# Screening crystals of space group R-3m for a target shear modulus

Calculations with MACE-MPA-0 in MACE are run on one candidate at a time to find which of 12 crystals of space group R-3m has a shear modulus of 103.36 GPa, within 6.00 GPa. Earlier calculations supply the mean nearest-neighbour distance for the candidates, tabulated here.

```
candidate,mean nearest-neighbour distance (Å)
CoCu3,2.5341
AlIn3N4,2.2587
TiTaN2,2.1474
V2Ir3Ru3,2.7073
Ti4AlN5,2.0826
Zr2W3N5,2.2079
In4AuPt,2.8050
TiCrC2,2.0559
Fe2Ni2Pt,2.5257
Ti4FeNiIr2,2.6282
Y3AlN4,2.3406
CdSnAs2,2.8494
```

For crystals of space group R-3m, earlier data link a larger mean nearest-neighbour distance to a lower shear modulus in most cases, and this steers the selection.

1. Candidate one is TiCrC2: 167.69 GPa.
2. As the value is above the target, Y3AlN4 is chosen next for its larger mean nearest-neighbour distance of 2.3406 Å. It yields 83.94 GPa.
3. A straight line through the last two results puts the target at a mean nearest-neighbour distance of about 2.2746 Å. Of those left, AlIn3N4 comes nearest (2.2587 Å) and gives 98.76 GPa.

Close enough to 103.36 GPa, so this crystal is the one looked for.